At what biaxial strain in the (0001) plane does the volume per atom of Mn2NiAuSb2 (R3m) come to 19.653 Å³, within 0.020 Å³? The runs below, done with PET-OMat-S in UPET, answer this. Keep in mind that we can run it at -1, -0.5, 0, +0.5 and +1 %, and at no other setting.

I started at 0 %, which gave 19.755 Å³. Up to now the value is too high. It is known that stretching a crystal usually gives it more volume. Following that, the search moves on to −1 %, where the result is 19.544 Å³. Drawing a straight line through the last two results puts the target at roughly −0.48 %. The closest setting I could use was −0.5 %, and it gave 19.646 Å³. That meets the target within the tolerance, so there was no need to go further. In all, the search used three runs.